In this example, runs with PBEsol in VASP 6.6.1 are made at different settings of strain along [001] under uniaxial stress until the volume per atom of Sc3Al2InN6 (C2) lies within 0.009 Å³ of 10.380 Å³. The admissible settings are -3, -2, -1 and 0 %, and no values between them are computed.

A first calculation at 0 % gives 10.496 Å³. The value so far is too high. Since stretching a crystal usually gives it more volume, the next setting is −2 %, which gives 10.377 Å³. This meets the target of 10.380 Å³ within the tolerance. The search is complete.